Goal: a density of states near the Fermi level of 0.521 states/eV per atom, within 0.010 states/eV per atom, among 9 crystals of space group Cm that contain phosphorus. Method PBE, program GPAW 26.7.0, one crystal per run.

From earlier calculations, mean nearest-neighbour distance is already available for each candidate:

| candidate | mean nearest-neighbour distance (Å) |
|---|---|
| TaWMo2P4 | 2.47 |
| WMo4As3P2 | 2.49 |
| TaNb3As2P2 | 2.56 |
| TaWMoP3 | 2.47 |
| TaNbP2 | 2.54 |
| ZnFePBr | 2.45 |
| Fe3NiP4 | 2.29 |
| TaNbAsP | 2.56 |
| Ta2SbPS2 | 2.52 |

For crystals of space group Cm that contain phosphorus, earlier results give a trend: where the mean nearest-neighbour distance is larger, the density of states near the Fermi level is mostly lower. The choice of candidates follows this.

1. Run 1, Ta2SbPS2: density of states near the Fermi level 0.339 states/eV per atom.
2. To bring the result up, ZnFePBr is calculated next, with a smaller mean nearest-neighbour distance of 2.45 Å. It gives 0.606 states/eV per atom.
3. Too high, so the search moves to a larger mean nearest-neighbour distance. TaWMo2P4, with 2.47 Å, gives 0.515 states/eV per atom.

This is the crystal sought. Search closed.